Using VASP 6.6.1 and PBEsol, we look for the biaxial strain in the (001) plane at which the calculated minimum direct gap of Ba2SrTi3O9 (Amm2) equals 2.41 eV, allowing a deviation of 0.01 eV. Keep in mind that runs are available only at -2.4, -1.2, 0, +1.2 and +2.4 %, so the answer has to be one of these values.

Our first run is at 0 %, and it comes out at 2.31 eV.

Because the result is too low and a single run says nothing about the direction, we add a run at -2.4 %. The result is 2.19 eV.

A linear estimate from the last two runs puts the target at roughly +2.0 %. The nearest setting available is +2.4 %, which gives 2.41 eV.

That is close enough to the target of 2.41 eV, and the search stops after three runs.

Taken together, the calculations above make up the following list of runs, given in chronological order.

<table>
<tr><th>strain (%)</th><th>minimum direct gap (eV)</th></tr>
<tr><td>0</td><td>2.31</td></tr>
<tr><td>-2.4</td><td>2.19</td></tr>
<tr><td>2.4</td><td>2.41</td></tr>
</table>